## Setting the mean nearest-neighbour distance of TiB2 (P6/mmm) by adjusting the biaxial strain in the (0001) plane

At which biaxial strain in the (0001) plane does the mean nearest-neighbour distance of TiB2 (P6/mmm) reach 1.9500 Å, within 0.0030 Å? Calculations with RPBE in VASP 6.6.1 answer this. The available settings are -4.5, -3, -1.5 and 0 %, and no other values can be run.

The first run, at 0 %, gives 1.9725 Å. It is known that stretching a crystal usually moves its atoms apart. Since the value so far is too high, this points the search toward -3 %, and that setting gives 1.9297 Å.

The linear estimate from the last two runs is about -1.6 %. The closest setting we can use is -1.5 %, and there the result is 1.9510 Å. This is within the tolerance of the target, so the search ends here.

For reference, all runs from this solution are collected here in the order they were carried out.

| strain (%) | mean nearest-neighbour distance (Å) |
|---|---|
| 0 | 1.9725 |
| -3 | 1.9297 |
| -1.5 | 1.9510 |